### Finding the pressure that gives Si5SnC6 (C2) a chosen density

At which pressure does the density of Si5SnC6 (C2) come to 4.207 g/cm³, within 0.020 g/cm³? Calculations with LDA in VASP 6.6.1 answer this. Runs are available only at the following settings: 0, 5, 10, 15 and 20 GPa.

At 20 GPa, the starting point, the result is 4.513 g/cm³.
At this point the value is too high. We know that pressure raises the density. Following that, the next choice is 10 GPa, and the result is 4.348 g/cm³.
A linear estimate based on the last two runs suggests 1.5 GPa. Since 0 GPa is the nearest setting available, that is where the next run goes. It gives 4.163 g/cm³.
The target lies between the results at 0 GPa and 10 GPa, so the next run is at 5 GPa, between the two. It gives 4.258 g/cm³.
No setting meets the tolerance. The target of 4.207 g/cm³ lies between the results for 0 GPa and 5 GPa, but neither is close enough. The closest is 0 GPa, with 4.163 g/cm³. A straight line between the two results reaches 4.207 g/cm³ at about 2.3 GPa.